**Searching crystals of space group I-42m for a given shear modulus**

The question is which of 11 crystals of space group I-42m has a shear modulus of 18 GPa, within 1 GPa. I calculated the shear modulus one candidate at a time with SevenNet-0 in SevenNet 0.13.0. The table below lists the mean nearest-neighbour distance of every candidate, as known from earlier calculations.

\begin{tabular}{lr}
\hline
candidate & mean nearest-neighbour distance (Å) \\
\hline
HfZnCu2S4 & 2.343 \\
Al2GaInSb4 & 2.720 \\
Zn2InAgSe4 & 2.544 \\
Li2CdSnS4 & 2.453 \\
Mg2GaCuS4 & 2.361 \\
Zn2GaAgS4 & 2.356 \\
Li2HgSiTe4 & 2.634 \\
ZrZnCu2Se4 & 2.472 \\
Mg2GaAgS4 & 2.385 \\
TiZnCu2Se4 & 2.444 \\
MgZn2CdO4 & 2.027 \\
\hline
\end{tabular}

In earlier results for crystals of space group I-42m, the ones with a larger mean nearest-neighbour distance mostly had a lower shear modulus, which is what I used here.

I started with Mg2GaCuS4, which gives 24 GPa. Since the value is too high, the next choice is ZrZnCu2Se4, whose mean nearest-neighbour distance is larger at 2.472 Å. The result is 7 GPa. Fitting a straight line to the last two results, the target should be at a mean nearest-neighbour distance of roughly 2.400 Å. The closest remaining candidate is Mg2GaAgS4 (2.385 Å), which gives 18 GPa. This is the one, and the search ends here.